Target: a maximum zone-centre phonon frequency without LO shift of 349 cm⁻¹ for NbSeS (single layer), within 1 cm⁻¹, reached by adjusting the biaxial strain in its plane. Each run is a PBE calculation in GPAW. No settings other than -0.75, 0, +0.75 and +1.5 % are available for runs.

The first run is made at 0 %. Result: 361 cm⁻¹. The value is too high, and the direction to go is not yet clear. A second run at -0.75 % gives 367 cm⁻¹.

The last two runs, joined by a straight line, point to about +1.50 %. At +1.5 %, the nearest available, 350 cm⁻¹ is obtained. With this, the target of 349 cm⁻¹ is matched within the tolerance. The search ends here.